## The biaxial strain in the (001) plane at which Ti3Al5 (Pmmm) attains a given volume per atom

The question is at which biaxial strain in the (001) plane the volume per atom of Ti3Al5 (Pmmm) reaches 15.7 Å³, within 0.1 Å³. Calculations with PBE in VASP answer it. No settings other than -1.5, 0, +1.5 and +3 % were accessible to the calculations.

Starting at 0 %, the result is 16.0 Å³.

Since stretching a crystal usually gives it more volume and the present value is too high, −1.5 % is the natural next setting. It yields 15.7 Å³.

This falls within the tolerance, which concludes the search.